Which crystal to pick among crystals that contain silicon for a target density

This entry follows a search among 12 crystals that contain silicon for a density of 4.015 g/cm³, to within 0.200 g/cm³. Each candidate was calculated in turn with CHGNet 0.3.0 in the chgnet package. The mean atomic mass of every candidate is already known and is listed below.

| candidate | mean atomic mass (u) |
|---|---|
| ZrHfSiO6 (P3m1) | 43.8 |
| ZrHfTi2Si4Ge4 (C2) | 64.0 |
| Co3RuSi4 (R3) | 48.8 |
| Si15Ge (P3m1) | 30.9 |
| Ru4SiGe (P-6m2) | 84.2 |
| HfNiSi2 (Pmn2_1) | 73.3 |
| ZrTiCo2Si4 (Pm) | 46.2 |
| Zn2SiSnO6 (R3) | 37.4 |
| TiCo6Si3Ge3 (P3m1) | 54.1 |
| TaSiSnC (P3m1) | 84.9 |
| ZrWSi2O8 (Pm) | 38.3 |
| Ti3SiB2 (P6_3/mmc) | 32.2 |

For crystals that contain silicon, previous calculations suggest a simple rule: where the mean atomic mass is higher, the density is mostly higher. The next candidate is picked accordingly.

The search begins with ZrTiCo2Si4, which gives 5.624 g/cm³. That is too high, so a crystal with a lower mean atomic mass comes next: Si15Ge, with a mean atomic mass of 30.9 u. It gives 2.494 g/cm³. A linear estimate from the last two results points to a mean atomic mass near 38.3 u. The closest remaining candidate is ZrWSi2O8, at 38.3 u, which yields 6.172 g/cm³. Drawing a straight line through the two most recent results gives a mean atomic mass of roughly 34.0 u. Among those left, Ti3SiB2 (32.2 u) is nearest, and its result is 4.091 g/cm³. This crystal is the one we were looking for, so the search stops here.